Using UPET 0.3.1 and PET-OMat-S, we look for the biaxial strain in the (0001) plane at which the calculated maximum zone-centre phonon frequency without LO shift of ZnCdO2 (P3m1) equals 500 cm⁻¹, allowing a deviation of 2 cm⁻¹. Only -2, -1, 0, +1 and +2 % are available as settings for the runs, and any answer must be chosen from among them.

Our first run is at 0 %, and it comes out at 511 cm⁻¹.

That is above the target, but one point is not enough to know in which direction to move. A second run at +2 % gives 492 cm⁻¹.

The linear estimate based on the last two runs is about +1.2 %. Since +1 % is the nearest setting we have, we run there and find 501 cm⁻¹.

Since the value now falls within the tolerance, no further runs are needed, and the search finishes after three runs.